Task: determine the biaxial strain in the (001) plane for which the volume per atom of TiPdPt2Si4 (Pm) equals 14.52 Å³ to within 0.03 Å³, using r2SCAN calculations in VASP 6.6.1. The runs are restricted to -4.5, -3, -1.5 and 0 %, and no other settings are available.

Starting at -1.5 %, the calculation gives 14.98 Å³. So far the result is too high, and stretching a crystal usually gives it more volume. This points to -3 %, where we obtain 14.75 Å³. A straight line through the last two runs reaches the target at about -4.5 %. The nearest available setting is -4.5 %, which gives 14.53 Å³. That is close enough to the target, so we stop here.

For reference, all of the runs are set out below in the order in which they were made.

```
strain (%)	volume per atom (Å³)
-1.5	14.98
-3	14.75
-4.5	14.53
```